Which of the crystals of space group P4/m meets a target effective hole mass

Among 11 crystals of space group P4/m, one with an effective hole mass of 0.221 mₑ, within 0.050 mₑ, is sought. Each candidate gets a separate PBEsol calculation in GPAW 26.7.0. From earlier calculations, the candidates have the following band gaps:

```json
[
  {"candidate": "Cs2SnPbBr6", "band gap (eV)": 0.932},
  {"candidate": "Cs2SnPbI6", "band gap (eV)": 0.714},
  {"candidate": "HfSnPb2O6", "band gap (eV)": 2.261},
  {"candidate": "Sr2ZrHfO6", "band gap (eV)": 3.416},
  {"candidate": "Sr2HfSnO6", "band gap (eV)": 3.573},
  {"candidate": "HfCd2SnO6", "band gap (eV)": 1.014},
  {"candidate": "Cs2GeSnCl6", "band gap (eV)": 0.479},
  {"candidate": "Sr2HfTiO6", "band gap (eV)": 2.447},
  {"candidate": "Rb2SnPbCl6", "band gap (eV)": 1.428},
  {"candidate": "Cs2SnPbCl6", "band gap (eV)": 1.281},
  {"candidate": "Sr2ZrPbO6", "band gap (eV)": 1.538}
]
```

Within crystals of space group P4/m, earlier results indicate that the effective hole mass is mostly larger where the band gap is larger. This guides which candidate comes next. The first candidate is Cs2GeSnCl6, with an effective hole mass of 0.062 mₑ. A larger band gap should raise the result, so Cs2SnPbI6 (0.714 eV) follows and gives 0.112 mₑ. Drawing a straight line through the two latest points gives a band gap near 1.226 eV, so Cs2SnPbCl6 (1.281 eV) is next. It gives 0.169 mₑ. A straight line through the last two results puts the target at a band gap of about 1.798 eV. Of the remaining candidates, Sr2ZrPbO6 comes nearest, at 1.538 eV, and gives 1.179 mₑ. Linear estimate: a band gap of about 1.294 eV. Nearest remaining candidate: Rb2SnPbCl6, at 1.428 eV, giving 0.202 mₑ. That matches the target of 0.221 mₑ, so this is the crystal sought. The search ends after five runs.